The question was what biaxial strain in the (11-20) plane brings the mean nearest-neighbour distance of TiSiC2 (P3m1) to 1.907 Å, give or take 0.001 Å. I searched for the answer with LDA in VASP 6.6.1. The settings available to me are -0.8, 0, +0.8 and +1.6 %, and nothing in between.

At 0 %, the first result was 1.903 Å.
The value so far was too low. Since stretching a crystal usually moves its atoms apart, I knew which side to go to, and the next run at +1.6 % gave 1.912 Å.
A straight line through the last two runs reaches the target at about +0.71 %. The nearest setting I could use was +0.8 %, and it gave 1.907 Å.
This meets the target of 1.907 Å within the tolerance, and I ended the search after three runs.

I have put all of these runs in a table below, in the order they were done.

```
strain (%)  mean nearest-neighbour distance (Å)
0                                         1.903
1.6                                       1.912
0.8                                       1.907
```